### Cd2TeSe (P-4m2): biaxial strain in the (001) plane required for a given density

The aim was to find the biaxial strain in the (001) plane at which the density of Cd2TeSe (P-4m2) reached 5.537 g/cm³, within 0.004 g/cm³. This was determined by calculations with PET-MAD-S 1.6 in UPET 0.3.1. The runs were restricted to the following settings: 0, +1, +2 and +3 %.

The search began at +1 %, where the calculation gave 5.566 g/cm³.
The result up to this point was too high. Because stretching a crystal usually lowers its density, the setting was changed to +2 %. This gave 5.538 g/cm³.
This lay within the tolerance, and no further settings were tried.